At which pressure does the mean nearest-neighbour distance of Ta3VO10 (Pm) reach 1.859 Å, within 0.001 Å? Calculations with LDA in VASP answer this. Results can be obtained at 0, 3, 6 and 12 GPa only.

A first calculation at 0 GPa yields 1.867 Å. So far the value is too high. It is known that pressure usually brings the atoms closer together. This points to 6 GPa as the next setting. The result is 1.853 Å. By a straight line through the last two results, the target lies at about 3.4 GPa. The nearest setting available is 3 GPa. There the result is 1.859 Å. This is within the tolerance. The search ends.